This section describes a search for the biaxial strain in the (010) plane that brings the band gap of SbSBr (Pnma) to 1.482 eV, within a tolerance of 0.010 eV. All runs used PBE+D3 in CP2K 2026.2. Before these calculations, the structures were relaxed with a different method, PBE+D3(BJ). Only the settings -2, -1, 0, +1 and +2 % are accessible in these calculations.

The search begins at 0 %, with a result of 1.595 eV. The result is too high, but with only one point the direction of change is unknown. A second run at +1 % gives 1.643 eV. Fitting a straight line to the last two points gives an estimate of about -2.4 %. The next run is at the nearest available setting, -2 %, and gives 1.485 eV. That result lies within the tolerance, so the search stops after three runs.